## Which of the sheets that contain germanium has the ionisation energy I want?

I look for an ionisation energy of 4.997 eV, within 0.040 eV, among 8 sheets that contain germanium. The calculations are done with r2SCAN in VASP, one crystal at a time. For the structures I relied on a prior relaxation with r2SCAN+rVV10, a separate method from the one behind these numbers.

For each candidate the band gap is already available from earlier calculations. I list them here.

```
candidate	form	band gap (eV)
GeBi2Te4	2 layers	0.89
GeSnBi4Te8	2 layers	0.83
Ge2Bi2Se5	2 layers	0.72
GeSnS3	single layer	2.24
TiGeO3	single layer	1.96
Ge2Sb2Se5	2 layers	0.44
GeSnSb4Te8	single layer	0.62
Sc2Ge2Se5	2 layers	1.04
```

Within sheets that contain germanium, earlier results point to a trend: the band gap and the ionisation energy mostly increase together. I choose the next candidate with this in mind.

1. I start with Ge2Bi2Se5, whose ionisation energy comes out at 5.469 eV.
2. That is too high, so I turn to a crystal with a smaller band gap: Ge2Sb2Se5, at 0.44 eV. It gives 5.010 eV.

That is within the tolerance, so this is the crystal I was looking for.